### Tuning the density of SiGe (P3m1) by biaxial strain in the (11-20) plane

At which biaxial strain in the (11-20) plane does the density of SiGe (P3m1) come to 4.05 g/cm³, within 0.02 g/cm³? We answer this with calculations using PBEsol in GPAW 26.7.0. The setup permits runs at -3, -1.5, 0, +1.5 and +3 %. No intermediate or further settings enter the calculation.

At 0 %, the first calculation yields 3.90 g/cm³. The current value is too low. Since stretching a crystal usually lowers its density, the search moves to −3 %, which gives 4.06 g/cm³. This is close enough to the target of 4.05 g/cm³, and the protocol ends after two runs.